The aim is to find the biaxial strain in the (0001) plane that brings the mean nearest-neighbour distance of GeSnSeS (R3m) to 2.7135 Å with a tolerance of 0.0040 Å. Calculations are carried out at the PBEsol level in Quantum ESPRESSO. The settings considered here are limited to -1.5, 0, +1.5 and +3 %.

At 0 %, the first run returns 2.7267 Å.

The result to date is too high. It is established that stretching a crystal usually moves its atoms apart, so the search continues with −1.5 %, for which a value of 2.7055 Å is obtained.

The target of 2.7135 Å lies between the results for the adjacent settings −1.5 % and 0 %, yet neither falls within the tolerance. The closer of the two is −1.5 %, at 2.7055 Å, and linear interpolation places the target at approximately −0.9 %.